### The Young's modulus as a criterion for choosing among crystals of space group C2/m

Among 9 crystals of space group C2/m, one with a Young's modulus of 195 GPa, within 7 GPa, is wanted. Calculations with MACE-MPA-0 in MACE treat one candidate at a time. The volume per atom of each candidate has been calculated before. The table that follows reports these results.

| candidate | volume per atom (Å³) |
|---|---|
| Na2LaLuS4 | 24.00 |
| Ti3Cr2N5 | 9.01 |
| ZnAl4CdO8 | 10.39 |
| Al4CuRh | 14.21 |
| YScN2 | 13.22 |
| CoPd5 | 14.88 |
| Hf2Ta3O10 | 10.61 |
| Fe4NiPtIr2 | 13.12 |
| YAl3O6 | 11.65 |

Among crystals of space group C2/m, a larger volume per atom has in earlier results mostly gone together with a lower Young's modulus. The search draws on this tendency.

1. The search starts with Al4CuRh. The result is 127 GPa.
2. The result falls short of the target. We therefore turn to Hf2Ta3O10, whose volume per atom of 10.61 Å³ is smaller. Its value is 224 GPa.
3. The straight line through the previous two results points to a volume per atom of about 11.69 Å³. The nearest candidate left is YAl3O6, whose volume per atom is 11.65 Å³. The result is 193 GPa.

With this result the target is met within the tolerance. This crystal is the answer, and the search took three runs.